Search over biaxial strain in the (001) plane for a given volume per atom of CaIn2Si2 (P4mm)

For CaIn2Si2 (P4mm), we look for the biaxial strain in the (001) plane at which the volume per atom equals 28.2 Å³ within a tolerance of 0.1 Å³. The answer is found by running PBEsol calculations in GPAW 26.7.0 at several settings. The settings available for runs are 0, +1, +2 and +3 %, and each run uses exactly one of them.

Starting at 0 %, the value obtained is 27.1 Å³. The value so far was too low, and since stretching a crystal usually gives it more volume, the search moved to +1 %, which gave 27.4 Å³. According to a linear estimate based on the last two runs, the target is reached at about +3.7 %. The nearest available setting is +3 %, where the result is 28.2 Å³. With this the search was complete, since the result is within the tolerance.